The question addressed here is which of 15 crystals that contain aluminium has a band gap of 2.87 eV, within 0.20 eV. The band gap is calculated with RPBE in ABINIT, one candidate at a time. All values refer to crystal structures that had been relaxed with PBE in an earlier step. Prior to the search, the mean atomic mass of each candidate is known. These values are given below.

| candidate | mean atomic mass (u) |
|---|---|
| YAlO3 (P6_3/mmc) | 33 |
| AlNi (CsCl type) | 43 |
| AlGaIn2As2P2 (Pm) | 67 |
| ScAlMgO4 (R3m) | 23 |
| Nb2AlC (P6_3/mmc) | 56 |
| Al5AuW2 (P4/mmm) | 87 |
| Sc3AlN4 (Pm-3m) | 27 |
| TiAl (P4/mmm) | 37 |
| AlCo (CsCl type) | 43 |
| GaAlN2 (Pmn2_1) | 31 |
| YAlO3 (cubic perovskite) | 33 |
| YAlO3 (R-3c) | 33 |
| LaAlO3 (R-3c) | 43 |
| AlIn2SbP2 (I4mm) | 73 |
| AlGaCu2O4 (P-3m1) | 36 |

Among crystals that contain aluminium, a higher mean atomic mass has mostly gone with a smaller band gap in earlier results, and the search makes use of this. The first crystal calculated is AlNi, with the result 0.00 eV. Since the value is too low, a candidate with a lower mean atomic mass follows, namely ScAlMgO4 with 23 u. The calculation gives 4.40 eV. A straight line through the last two results puts the target at a mean atomic mass of about 30 u. Of the remaining candidates, GaAlN2 comes nearest (31 u), and it gives 2.87 eV. This identifies the crystal sought, after three runs.